The question is which of 12 crystals that contain sulfur has an elastic constant C11 of 33 GPa, within 5 GPa. The elastic constant C11 is calculated with vdW-DF-C09 in SIESTA 5.4.2, one candidate at a time. The mean nearest-neighbour distance for each candidate, from earlier calculations:

\begin{tabular}{lrr}
\hline
candidate & structure & mean nearest-neighbour distance (Å) \\
\hline
VS2 & CdI2 type & 2.340 \\
Sc2Zn2S5 & P-3m1 & 2.489 \\
ZrS2 & CdI2 type & 2.558 \\
MoSnS4 & P-6m2 & 2.518 \\
WS3 & ReO3 type & 2.327 \\
Li2ZnSnS4 & I-42m & 2.379 \\
CdAg2S2 & P-3m1 & 2.647 \\
ReSnS4 & P-6m2 & 2.505 \\
TiS2 & CdI2 type & 2.414 \\
SnS2 & CdI2 type & 2.605 \\
Cs2HgS & Heusler & 3.536 \\
Ca2SO & P4/mmm & 2.644 \\
\hline
\end{tabular}

For crystals that contain sulfur, earlier results show a lower elastic constant C11 mostly in those with a larger mean nearest-neighbour distance. The search follows this.

First candidate: MoSnS4, giving 188 GPa. That is too high, so the next candidate has a larger mean nearest-neighbour distance: Cs2HgS, at 3.536 Å. It gives 30 GPa. This crystal is the one being sought, so the search ends after two runs.